# Density of MgCuO2 (P-6m2) versus biaxial strain in the (0001) plane: search for a target value

Runs with PBEsol in Quantum ESPRESSO 7.5 determine at which biaxial strain in the (0001) plane the density of MgCuO2 (P-6m2) comes to 4.664 g/cm³, within 0.009 g/cm³. Runs can be made at -1, 0, +1 and +2 % and at no other settings.

A first run at +2 % gives 4.490 g/cm³. Because stretching a crystal usually lowers its density, a value that is too low points to the next setting, +1 %. It gives 4.550 g/cm³. A straight line through the two latest results meets the target near −0.9 %, so −1 % is run next. It gives 4.663 g/cm³. This lies within the tolerance, and the search is complete.

The table lists every run above in the order carried out.

| strain (%) | density (g/cm³) |
|---|---|
| 2 | 4.490 |
| 1 | 4.550 |
| −1 | 4.663 |